This section describes a search for the thickness of a film with (10-10) faces that brings the mean nearest-neighbour distance of PtSb (NiAs type) to 2.7541 Å, with a tolerance of 0.0020 Å. All runs use PBE in VASP. Only the settings 3.7, 7.3, 11 and 14.6 Å are available for runs.

Starting at 11 Å, the first result is 2.7472 Å.

As the value falls short of the target and the direction of change is not yet known, a further run at 14.6 Å is carried out. It yields 2.7550 Å.

This is within the tolerance around the target of 2.7541 Å, and the search is ended after two runs.